Our question is simple to state: what pressure brings the lattice parameter c of In4SiO8 (C2/m) to 9.90 Å, to within 0.04 Å? Calculations with r2SCAN in VASP will tell us. Runs are available at 0, 4, 8, 12 and 16 GPa and at no other settings.

To begin, we try 0 GPa. The result is 10.09 Å. A value that is too high can be corrected with some basic physics: pressure usually shortens the lattice parameters. So we move to 8 GPa. This gives 9.88 Å. This lies within the tolerance, so we are done.